The question addressed here is at which shear strain between [001] and [110] the mean nearest-neighbour distance of Ca3SnO (Pm-3m) comes to 2.5863 Å, allowing a deviation of 0.0004 Å. Calculations with WC, run in SIESTA 5.4.2, are used to answer it. Because runs are possible only at 0, +1.2, +2.4 and +3.6 %, any setting outside this list lies beyond what the data set can address.

The search begins at 0 %, where the result is 2.5889 Å. The search began at one end of the settings, where the result turned out too high. Only one direction was left open after that, and the following run, at +2.4 %, gave 2.5833 Å. From a straight line through the previous two points, the target should lie at about +1.1 %. The run at +1.2 %, the closest setting available, returns 2.5861 Å. This is within the tolerance of the target, so the search ended here after three runs.